## Finding the biaxial strain in the (001) plane that gives Ti2Nb5 (C2/m) the wanted density of states near the Fermi level

For Ti2Nb5 (C2/m), the density of states near the Fermi level is to be brought to 1.601 states/eV per atom, within 0.005 states/eV per atom, by varying the biaxial strain in the (001) plane. Calculations with PBE in Quantum ESPRESSO supply the values. Only the settings -2, -1, 0, +1 and +2 % can be computed.

At +2 %, the starting point, the result is 1.639 states/eV per atom. A value too high at the extreme setting leaves settings on one side only. Of these, +1 % comes next. Its result is 1.603 states/eV per atom. This is within the tolerance, and the search ends.